Identifying a crystal with a specified minimum direct gap among films that contain bismuth

Which of 11 films that contain bismuth has a minimum direct gap of 1.694 eV, to within 0.050 eV? To answer this, candidates are calculated one after another with PBEsol, using the unnamed plane-wave code. Earlier calculations provide the mean nearest-neighbour distance for every candidate, as set out in the following table.

| candidate | crystal structure | film | mean nearest-neighbour distance (Å) |
|---|---|---|---|
| Sr2ScBiO6(11-20) | R-3 | 11.6 Å | 2.114 |
| CdBiBrO2(010) | P2_1/m | 8.4 Å | 2.240 |
| CuBiS2(100) | Pnma | 6.2 Å | 2.359 |
| In2Ag3BiO6(010) | C2/m | 10.2 Å | 2.078 |
| Ge2BiSbTe5(010) | Cm | 12.1 Å | 2.804 |
| Ba2Ag2BiP(11-20) | P-6m2 | 9.4 Å | 2.806 |
| Li9Bi2Sb(001) | Immm | 21.0 Å | 2.783 |
| LaNiBi(110) | half-Heusler | 4.7 Å | 2.498 |
| BaAgBi(11-20) | P6_3/mmc | 9.8 Å | 2.990 |
| Ga3Bi2P(100) | Imm2 | 8.5 Å | 2.474 |
| KBiS2(11-20) | R-3m | 10.2 Å | 2.803 |

Among films that contain bismuth, earlier results indicate that a larger mean nearest-neighbour distance mostly goes with a smaller minimum direct gap. The selection of candidates is guided accordingly. The first candidate is KBiS2(11-20), whose minimum direct gap comes out as 1.197 eV. Because the result is too low, a candidate with a smaller mean nearest-neighbour distance followed, namely LaNiBi(110) with 2.498 Å. The calculated value is 0.605 eV. The result for LaNiBi(110) did not follow the rule of thumb and moved away from the target. The mean nearest-neighbour distance is therefore not the sole determinant, and the search continues. Because the result is too low, a candidate with a smaller mean nearest-neighbour distance followed, namely In2Ag3BiO6(010) with 2.078 Å. The calculated value is 1.668 eV. This crystal meets the requirement, and the search is accordingly closed.